A crystal with an effective electron mass of 0.23 mₑ, within 0.02 mₑ, was searched for among 12 crystals of space group Pm. To this end, the effective electron mass was computed with Quantum ESPRESSO 7.5, using PBEsol, for one candidate at a time.

Values of the minimum direct gap are available from earlier calculations for all candidates and are collected in the following table.

```
candidate,minimum direct gap (eV)
AlIn3N4,0.4
Ga3InN4,1.0
Al6GaInN8,2.4
MgCd3Te2Se2,0.4
NaLiLa2Sn4O12,2.3
ZnAl2GeN4,1.5
BaHf2PbO6,3.9
MgBe3O4,5.5
ScAl4Ga3N8,3.0
CsRbGe2I6,2.3
AlIn3P4,1.1
SiGe5N8,2.5
```

The choice of the next candidate was based on earlier results for crystals of space group Pm, according to which a larger minimum direct gap is mostly accompanied by a larger effective electron mass. The search was started with AlIn3N4, giving 0.07 mₑ. The value being below the target, the next candidate was ZnAl2GeN4, which has a larger minimum direct gap (1.5 eV). It gave 0.23 mₑ. This crystal matches the target of 0.23 mₑ within the tolerance and was accordingly taken as the result of the search.